In this example, the pressure is sought at which the maximum zone-centre phonon frequency without LO shift of B6P (R-3m) reaches 1058 cm⁻¹, within 2 cm⁻¹. The question is answered by calculations with PBE in Quantum ESPRESSO. Calculations can be run only at the following settings: 0, 1.5, 3 and 6 GPa.

The search is started at 1.5 GPa, where 1050 cm⁻¹ is obtained. Since the value is too low and the right direction is not yet known, a second run is made at 0 GPa. This gives 1040 cm⁻¹. A linear estimate from the last two runs puts the target at about 2.7 GPa. Since the nearest setting that can be used is 3 GPa, the next run is made there. It gives 1059 cm⁻¹. The result is close enough to the target, 1058 cm⁻¹, and no further runs are needed. In total, three runs were made.